The task: among 9 crystals of space group R-3m that contain zinc, find one with a shear modulus of 23 GPa, within 3 GPa. Each candidate takes a PBEsol calculation in VASP, run one after another. Here is the volume per atom of each candidate, as found in earlier calculations.

```
candidate   volume per atom (Å³)
Mg2ZnCdSe4                 20.37
Zn2GaIn3O8                 12.16
ZnGeN2                      9.51
MgZn3Ge2O8                 10.30
Zn2Al3InO8                 10.28
YZn                        24.11
BaZn                       31.86
ZnSiN2                      8.56
ZnCN2                      10.51
```

We can use a trend from earlier results: in crystals of space group R-3m that contain zinc, a larger volume per atom usually comes with a lower shear modulus.

Starting with Zn2GaIn3O8, we get a shear modulus of 64 GPa.

This lies above the target. A crystal with a larger volume per atom comes next, namely YZn (24.11 Å³), and the result is 24 GPa.

That is close enough to the target of 23 GPa, so this crystal is the answer.